Search for the shear strain between [001] and [110] that gives InAlSb2 (P-4m2) a target mean nearest-neighbour distance

At which shear strain between [001] and [110] does InAlSb2 (P-4m2) have a mean nearest-neighbour distance of 2.683 Å? A deviation of up to 0.001 Å is accepted. The search uses LDA calculations run in VASP 6.6.1. Runs are possible only at the following settings: 0, +1.5, +3 and +4.5 %.

The search starts at 0 %. The result is 2.696 Å. Run 1 used the outermost setting. The value was above the target. Settings past this end do not exist. The search therefore continues inward with +3 %. This run gives 2.687 Å.

A linear estimate from the last two runs gives about +4.3 %. The closest setting available is +4.5 %. The run there gives 2.683 Å. This lies within the tolerance. The search ends after three runs.